This page records a search for the share of Si replaced by Ga that gives Si4GeSn3 (P-43m) a lattice parameter a of 5.9733 Å, within 0.0020 Å. All runs were made with PET-OMat-S in UPET. The runs are restricted to 0, 6.25, 12.5 and 25 %.

First, 6.25 % is tried. This gives 5.9620 Å.

The result is too low, and the direction cannot be told from a single run. At 0 %, 5.9538 Å is then found.

From a straight line through the last two results, the target is expected near 14.9 %. The run is made at 12.5 % and gives 5.9720 Å.

Since the tolerance is satisfied, the search stops at this point, after three runs.